This search targets a maximum zone-centre phonon frequency without LO shift of 784.5 cm⁻¹, within 2.0 cm⁻¹, for SiC (zinc blende), varying the biaxial strain in the (111) plane. All runs use PBE in VASP. Calculations are available only at the following settings: -1.5, -1, -0.5 and 0 %.

The search starts at 0 %, with a result of 774.8 cm⁻¹.
The first run used the extreme setting at one end of the available range, and its value was already too low. Only settings on one side of it could therefore raise the value, and the next run used -1 %, which gave 795.4 cm⁻¹.
The linear estimate from the last two runs is about -0.47 %. The run is made at -0.5 %, the nearest available setting, and gives 785.3 cm⁻¹.
The deviation from the target is within the tolerance. The search therefore ends.